### Screening crystals with the zinc-blende structure for a target formation energy

Which of these 8 crystals with the zinc-blende structure has a formation energy of -0.502 eV/atom, within 0.070 eV/atom? We calculate the formation energy one candidate at a time, using r2SCAN+rVV10 in the unnamed code. Earlier calculations give the mean nearest-neighbour distance of each candidate:

\begin{tabular}{lr}
\hline
candidate & mean nearest-neighbour distance (Å) \\
\hline
InGe & 2.65 \\
ScN & 2.11 \\
BN & 1.56 \\
ZrC & 2.20 \\
PtGe & 2.40 \\
BP & 1.96 \\
SiGe & 2.40 \\
AlN & 1.89 \\
\hline
\end{tabular}

In earlier results for crystals with the zinc-blende structure, mean nearest-neighbour distance and formation energy mostly rise together. A larger mean nearest-neighbour distance points to a higher formation energy. The next candidate is picked on that basis. Start: ScN, with a formation energy of -1.899 eV/atom. Too low, so we look for a larger mean nearest-neighbour distance. InGe has 2.65 Å. It gives 0.277 eV/atom. The result is above target. We move to a smaller mean nearest-neighbour distance and pick PtGe (2.40 Å). Result: -0.138 eV/atom. A straight line through the last two results puts the target at a mean nearest-neighbour distance of about 2.18 Å. Of those left, ZrC comes nearest (2.20 Å). It gives -0.434 eV/atom. That matches the target of -0.502 eV/atom. This is the crystal sought.